Aim of this series: the strain along [100] under uniaxial stress giving Al2Ga4As3P3 (Pm) a minimum direct gap of 1.50 eV within 0.01 eV, found from runs with r2SCAN+D3(BJ) in GPAW 26.7.0. The calculations started from structures already relaxed with r2SCAN. We could run the calculations at 0, +1.2, +2.4 and +3.6 %, and at no other settings.

The first run, at +1.2 %, gave 1.67 eV.

Since the value was too high and one run gave no direction, the next run was placed at +2.4 %. Result: 1.60 eV.

A linear estimate placed the target at about +4.1 %. The run was made at +3.6 % instead, as the nearest possible setting, and gave 1.50 eV.

The result lay within the tolerance, so the search stopped there.